Selecting among crystals that contain oxygen by density

To find a crystal with a density of 5.7 g/cm³ within 0.2 g/cm³ among 13 crystals that contain oxygen, candidates are calculated one after another with PET-OMat-S+D3(BJ) in UPET 0.3.1. Known values of mean atomic mass for the candidates are as follows.

<table>
<tr><th>candidate</th><th>mean atomic mass (u)</th></tr>
<tr><td>Al2O3 (R-3c)</td><td>20</td></tr>
<tr><td>SbOF (Pnma)</td><td>52</td></tr>
<tr><td>TaVMo2O11 (R3m)</td><td>40</td></tr>
<tr><td>Na2TaNO6 (R32)</td><td>34</td></tr>
<tr><td>GaInCdO4 (R3m)</td><td>52</td></tr>
<tr><td>Nb2O5 (C2/c)</td><td>38</td></tr>
<tr><td>PtO2 (P6_3mc)</td><td>76</td></tr>
<tr><td>Cu2SeSO8 (Amm2)</td><td>31</td></tr>
<tr><td>ZrHfO4 (P-4m2)</td><td>56</td></tr>
<tr><td>Sr2BiAsO6 (I4/m)</td><td>56</td></tr>
<tr><td>BaSrTi2O6 (Fm-3m)</td><td>42</td></tr>
<tr><td>Zr3SnO8 (Cm)</td><td>43</td></tr>
<tr><td>LaMgTlMoO6 (F-43m)</td><td>56</td></tr>
</table>

Earlier results for crystals that contain oxygen show that those with a higher mean atomic mass mostly have a higher density, and this guides the choice of candidates.

1. First, ZrHfO4 is calculated, giving a density of 8.3 g/cm³.
2. With the result above the target, the search moves to a lower mean atomic mass and takes Nb2O5 (38 u), which gives 5.1 g/cm³.
3. The value is too low, which points to a higher mean atomic mass. The next candidate, BaSrTi2O6 at 42 u, gives 5.6 g/cm³.

The search therefore ends here, with this crystal as the one sought.